Pd6SiGe2 (P-6): biaxial strain in the (0001) plane required for a given density

For Pd6SiGe2 (P-6), the density is to be brought to 10.317 g/cm³, within 0.006 g/cm³, by choice of biaxial strain in the (0001) plane. Each run is a calculation with PBEsol in Quantum ESPRESSO. Runs can be carried out at -3.6, -2.4, -1.2 and 0 % and at no other setting.

Starting at -2.4 % gives 10.389 g/cm³.

With the value too high, the next setting is chosen on the side indicated by physics: stretching a crystal usually lowers its density. This gives 0 %, with the result 10.316 g/cm³.

This meets the target 10.317 g/cm³ within the tolerance. The search ends, having taken two runs.